## Dependence of the change in volume per atom of B (R-3m) on pressure

For B (R-3m), we seek the pressure giving a change in volume per atom of -4.88 %, with a tolerance of 0.20 %, from PET-MAD-S 1.6 calculations carried out in UPET. Calculations are available only at 2.5, 5, 7.5 and 10 GPa.

At 7.5 GPa, the first calculation yields -3.82 %. With the value too high and only one point available, the direction is unclear. A second run at 2.5 GPa gives -1.34 %. Drawing a straight line through the last two results gives about 9.6 GPa for the target. At 10 GPa, the nearest setting available, the result is -4.97 %. With this, the search for -4.88 % is complete after three runs.

For reference, the table gives all runs in the sequence in which they were performed.

```
pressure (GPa)  change in volume (%)
7.5                            -3.82
2.5                            -1.34
10                             -4.97
```